Pressure as a control on the lattice parameter a of Ir (fcc)

The question here concerns Ir (fcc): for what pressure is its lattice parameter a equal to 3.8217 Å, within 0.0030 Å? I address it with r2SCAN, as implemented in GPAW. Calculations are available only at the following settings: 0, 5, 10 and 15 GPa.

The run at 15 GPa, with which I began, gives 3.7997 Å. It is known that pressure usually shortens the lattice parameters. With the current value too low, this points me towards 5 GPa, where the result is 3.8309 Å. A straight line through the last two runs reaches the target at about 7.9 GPa. The nearest available setting is 10 GPa, and there I obtain 3.8149 Å. The search ends without a setting that satisfies the tolerance. I find the target of 3.8217 Å enclosed by the results of the neighbouring settings 5 GPa and 10 GPa, yet both miss it by too much. The closest result is 3.8149 Å, for 10 GPa. Interpolating linearly between the two, I estimate that the target would be reached at about 7.9 GPa.